In this section I try to find which of 13 films that contain silicon has a density of states near the Fermi level of 0.26 states/eV per atom to within 0.02 states/eV per atom, calculating the density of states near the Fermi level of one candidate after another with PBEsol in the unnamed code.

The table below gives the mean nearest-neighbour distance for each candidate, taken from earlier calculations.

\begin{tabular}{lrrr}
\hline
candidate & crystal structure & film & mean nearest-neighbour distance (Å) \\
\hline
Si3Ge4C(11-20) & R3m & 9.4 Å & 2.215 \\
Zr3Si(110) & P4\_2/n & 7.7 Å & 2.735 \\
W2MoSi6(100) & C2/m & 3.9 Å & 2.440 \\
Zr2SiC(010) & Pmc2\_1 & 10.1 Å & 2.329 \\
BaSi2(10-11) & P6/mmm & 14.5 Å & 2.681 \\
Pt2Si3(0001) & P6\_3/mmc & 18.1 Å & 2.437 \\
MoSi2(001) & – & 8 Å, Si at the surface & 2.522 \\
Hf3Si2(101) & P4/mbm & 6.4 Å & 2.591 \\
TiTaSi3Ge(110) & – & 8 Å, Ge at the surface & 2.518 \\
Zr2Ti3Si10(001) & – & 11 Å, Zr at the surface & 2.537 \\
Ta2Si(100) & I4/mcm & 9.2 Å & 2.582 \\
NiIr2Si6(100) & I4/mmm & 5.9 Å & 2.339 \\
AgIrSi2(100) & Pmn2\_1 & 3.6 Å & 2.402 \\
\hline
\end{tabular}

The choice of candidates was guided by earlier results for films that contain silicon, which show that those with a larger mean nearest-neighbour distance mostly have a higher density of states near the Fermi level as well. The search begins with Zr3Si(110), for which the calculation gives 1.06 states/eV per atom. The result is too high, which points to a smaller mean nearest-neighbour distance. The next candidate is therefore Zr2SiC(010), with a mean nearest-neighbour distance of 2.329 Å, and it gives 0.47 states/eV per atom. This is too high, so the next candidate should have a smaller mean nearest-neighbour distance: Si3Ge4C(11-20), with a mean nearest-neighbour distance of 2.215 Å, which gives 0.25 states/eV per atom. This is close enough to the target of 0.26 states/eV per atom, so this crystal is the one that was sought, found after three runs.